At which share of Sb replaced by As does the lattice parameter c of Al2InB3Sb6 (Cm) reach 7.102 Å, within 0.030 Å? Calculations with PET-OMat-S in UPET answer this. Only a discrete set of settings can be examined here, namely 0, 16.7, 50, 83.3 and 100 %.

At 0 %, the starting point, the result is 7.331 Å. The first run used a setting at one end of the available range, and its value came out too high. Only the settings on one side of it therefore remain, and the next is 50 %, which gives 7.046 Å.

Since the target falls between the results at 0 % and 50 %, we choose 16.7 %, which lies between them, and obtain 7.196 Å. The search ends without a setting that meets the tolerance. The neighbouring settings 16.7 % and 50 % give results on either side of 7.102 Å, and of these 50 % comes closest, with 7.046 Å. Interpolating linearly between them places the target at about 38 %.